Identifying a crystal with a specified ionisation energy among films with (010) faces

The task is to identify, among 11 films with (010) faces, one with an ionisation energy of 7.0 eV within 0.1 eV. Calculations with MS2 in VASP are carried out for one candidate at a time. The structures used here were relaxed beforehand with PBEsol.

For each candidate, the band gap has been determined in earlier calculations. These values are as follows.

| candidate | crystal structure | film | band gap (eV) |
|---|---|---|---|
| Sb4Te5Se(010) | C2/m | 4.2 Å | 1.361 |
| Al6SbAs3P2(010) | Cm | 18.1 Å | 0.961 |
| SnPb5Se6(010) | C2/m | 12.9 Å | 0.644 |
| SiGeO4(010) | Cmmm | 9.2 Å | 2.332 |
| HfSiO4(010) | Cmmm | 16.3 Å | 1.635 |
| SnSiO4(010) | Cmmm | 12.9 Å | 1.780 |
| Ge2SiN4(010) | P2_1/m | 7.6 Å | 1.168 |
| B4PN3(010) | Cm | 5.4 Å | 3.029 |
| MgZnO2(010) | – | 11 Å, Mg at the surface | 1.801 |
| ZrHfO4(010) | P2_1/m | 6.9 Å | 4.636 |
| K4SeC4S3N4(010) | – | 13 Å, Se at the surface | 4.481 |

Within films with (010) faces, earlier results suggest that the ionisation energy is mostly higher where the band gap is larger. The candidates are chosen with this in mind.

The search started from K4SeC4S3N4(010), for which the calculated ionisation energy is 6.1 eV.

The last result is too low, so a crystal with a larger band gap was taken next: ZrHfO4(010), with a band gap of 4.636 eV. It gave 7.0 eV.

As this agrees with the target of 7.0 eV, the crystal in question is the one sought, found after two runs.